The question is at which thickness of a hydrogen-capped film with (311) faces the electron affinity of Si (diamond) reaches 3.379 eV, within 0.030 eV. We answer it with HISS calculations in the unnamed plane-wave code. Keep in mind that the geometries come from an earlier relaxation with HSE06. Only the settings 6.6, 9.8, 13.1 and 16.4 Å can be used here, so any value in between has to be judged from these runs.

At 6.6 Å, the result is 3.052 eV.
We began at the edge of the range of settings, and the value fell short. The search can only continue on the remaining side, and the next candidate is 13.1 Å, giving 3.503 eV.
The target is bracketed by 6.6 Å and 13.1 Å. A run at 9.8 Å, in between, gives 3.361 eV.
This is acceptably close to the target of 3.379 eV, so the search is complete.

The table below lists all runs described above, in the order in which they were made.

| thickness (Å) | electron affinity (eV) |
|---|---|
| 6.6 | 3.052 |
| 13.1 | 3.503 |
| 9.8 | 3.361 |